# Searching crystals that contain niobium for a chosen mean nearest-neighbour distance

Using PBEsol in the unnamed code, we calculate the mean nearest-neighbour distance of 8 crystals that contain niobium one at a time until one reaches 2.1709 Å, within 0.0200 Å. The table below lists the mean atomic mass of each candidate, which is already known.

```
candidate,structure,mean atomic mass (u)
Nb3VN4,Pmm2,48.2
Nb3Si,Pm-3n,76.7
NbAl2W5,P-4m2,133.3
KEuHfNbO6,P4_2/mmc,55.8
NbWMo,I4mm,124.2
Ti2NbGe6,C222,69.4
Na2Nb4O11,C2/m,34.9
Sr3Ta2NbO9,P-3m1,57.4
```

For crystals that contain niobium, earlier results indicate that the mean nearest-neighbour distance is mostly larger where the mean atomic mass is higher. This relation helps in choosing which candidate to try.

For Nb3VN4, the first candidate, the calculated mean nearest-neighbour distance is 2.1373 Å. That falls short of the target, which points to a higher mean atomic mass. The next candidate is KEuHfNbO6 (55.8 u), and it yields 2.1640 Å. Since this result falls within the tolerance, this is the crystal that was sought, found after two runs.